# Searching among crystals that contain aluminium for a given density

Which of the 11 crystals that contain aluminium has a density of 3.3 g/cm³, within 0.3 g/cm³? We calculate the density of one candidate after another with PBEsol in Quantum ESPRESSO. The following list gives the known mean atomic mass for all candidates.

```
candidate,structure,mean atomic mass (u)
AlAg2Ir2As,P4mm,117.0
MgTiAlInN4,P3m1,33.8
Cs2AlAgH6,Fm-3m,40.7
ZnAlGaS4,I-4,41.5
ZrAlC2,P4/mmm,35.6
Y3Sc2AlN6,Cm,39.0
TaAlRhRu,P4mm,103.0
ScAlN2,P-4m2,25.0
AlTc2,I4/mmm,73.7
AlCo4Ge3,R3,60.1
ScAl2GaInN5,Cm,35.3
```

To decide which candidate to try, we rely on earlier results for crystals that contain aluminium, in which those with a higher mean atomic mass mostly also have a higher density.

We start with AlTc2 and obtain a density of 9.0 g/cm³. The result is too high, so we pick ScAlN2, which has a lower mean atomic mass of 25.0 u. Its calculation gives 3.4 g/cm³. This crystal satisfies the target of 3.3 g/cm³, which ends the search.